The work function of films with (100) faces that contain germanium: a targeted search

Which of 9 films with (100) faces that contain germanium has a work function of 4.81 eV, within 0.02 eV? The work function was calculated for one candidate at a time with r2SCAN in VASP 6.6.1. Earlier calculations provide the mean nearest-neighbour distance for every candidate, as given in the following table.

```
candidate      crystal structure    film  mean nearest-neighbour distance (Å)
PtIrSiGe(100)             Pmn2_1   3.6 Å                                2.373
NiPdGe2(100)              Pmn2_1   5.3 Å                                2.357
LaRhGe3(100)                I4mm   4.4 Å                                2.611
PdRuSiGe(100)               P2_1   9.6 Å                                2.462
NiPdSiGe(100)             Pmn2_1   6.7 Å                                2.315
Cu3Ge(100)                  Pmmn   4.2 Å                                2.558
TiNiSiGe(100)             Pmn2_1   5.8 Å                                2.423
NiGe(100)                   Pnma  10.6 Å                                2.339
CoPtSiGe(100)             Pmn2_1   3.5 Å                                2.310
```

Among films with (100) faces that contain germanium, a larger mean nearest-neighbour distance has in earlier results mostly gone together with a smaller work function, and the search makes use of this.

1. For TiNiSiGe(100), the first candidate, the calculated work function is 4.50 eV.
2. The value lies below the target. CoPtSiGe(100), whose mean nearest-neighbour distance is smaller at 2.310 Å, is therefore calculated next and gives 4.80 eV.

This is the crystal that was looked for, and the search concludes after two runs.